The search seeks, among 13 crystals of space group Pm, one with a band gap of 2.168 eV to within 0.090 eV, calculating each candidate in turn with HSE06 in the unnamed code. The crystal structures were relaxed beforehand with PBE+D3(BJ).

The table lists the known mean atomic mass of every candidate.

| candidate | mean atomic mass (u) |
|---|---|
| WSeS | 98.29 |
| WMoSe2S2 | 83.64 |
| W3MoTe4Se4 | 122.81 |
| CrMoS6 | 42.54 |
| W3MoTe8 | 139.02 |
| TiPtTe2Se2 | 109.35 |
| VPtTe2Se2 | 109.86 |
| W3MoTe7Se | 134.97 |
| CdSnO2 | 65.78 |
| PtSnSe2S2 | 89.31 |
| ZnSnO2 | 54.02 |
| CrTeO6 | 34.45 |
| CrMoO6 | 30.49 |

For crystals of space group Pm, earlier results indicate that the band gap mostly falls as the mean atomic mass rises: a higher mean atomic mass usually means a smaller band gap. This informs the selection.

Starting with W3MoTe7Se, the result is 0.000 eV.

Since the value is too low, ZnSnO2 follows, with its lower mean atomic mass of 54.02 u. The result is 2.131 eV.

This crystal meets the criterion, and the search concludes after two runs.